# Which of the crystals of space group Pmmm has the Debye temperature we need

Among 12 crystals of space group Pmmm, the aim was to find one whose Debye temperature is 812.6 K, give or take 20.0 K. Each candidate was calculated in turn with LDA, using VASP. The mean atomic mass of each candidate, which was already available, is shown in the table that follows.

| candidate | mean atomic mass (u) |
|---|---|
| NbCoRuMo | 87.2 |
| BaSrTiSnO6 | 48.8 |
| VWSi2 | 72.7 |
| MgTiB4 | 19.2 |
| TiMoSi2 | 50.0 |
| TiTaSi2 | 71.2 |
| TiNbSi2 | 49.2 |
| HfVSi2 | 71.4 |
| Sc2AlInN4 | 36.0 |
| FeNi2Pt | 92.1 |
| YSc2AlN4 | 32.7 |
| ScAl2InN4 | 33.7 |

I chose candidates with one trend in mind: in earlier results for crystals of space group Pmmm, those with a higher mean atomic mass tend to have a lower Debye temperature.

1. For MgTiB4, the first candidate, the Debye temperature came out as 1171.7 K.
2. That is too high, so the next candidate had a higher mean atomic mass: TiMoSi2, at 50.0 u. It gave 525.1 K.
3. Going by a straight line through the last two results, the target should lie at a mean atomic mass near 36.3 u. I chose Sc2AlInN4 (36.0 u), the closest of those not yet tried, and got 782.0 K.
4. A linear estimate based on the last two runs points to a mean atomic mass of about 34.3 u, so I took ScAl2InN4, whose mean atomic mass of 33.7 u is the nearest remaining. It gave 807.7 K.

This crystal fits the target, so no further candidates needed checking.